**A target formation energy among crystals of space group I-42m**

Which of 11 crystals of space group I-42m has a formation energy of −0.8078 eV/atom, within 0.0700 eV/atom? We calculate the formation energy for one candidate at a time, with LDA in CP2K.

The mean atomic mass of every candidate is already known. The table lists it.

| candidate | mean atomic mass (u) |
|---|---|
| Al2GaInN4 | 36.82 |
| AlGaIn2Sb4 | 101.67 |
| MgCd2HgSe4 | 95.70 |
| Zn2AlAgO4 | 41.20 |
| RbAg2SbTe4 | 116.67 |
| Rb2GaInSe4 | 83.92 |
| Ga4GeSb2Te | 90.33 |
| Ga4AsP3 | 55.84 |
| AlCd2AgO4 | 52.96 |
| AlGaBi2Sb4 | 125.21 |
| Ti2InAgO6 | 41.44 |

We draw on earlier results for crystals of space group I-42m. In these, a higher mean atomic mass mostly means a higher formation energy. That steers the choice.

The search begins with AlCd2AgO4, at a formation energy of −1.5661 eV/atom. Too low. Ga4GeSb2Te has a higher mean atomic mass, 90.33 u. Its result is −0.1585 eV/atom. Too high. Ga4AsP3 has a lower mean atomic mass, 55.84 u. Its result is −0.4007 eV/atom. The search ends here without a match. The results so far and the search rule place the wanted mean atomic mass between 52.96 u and 55.84 u. No untried candidate falls in that range. The closest result is that of Ga4AsP3, with −0.4007 eV/atom.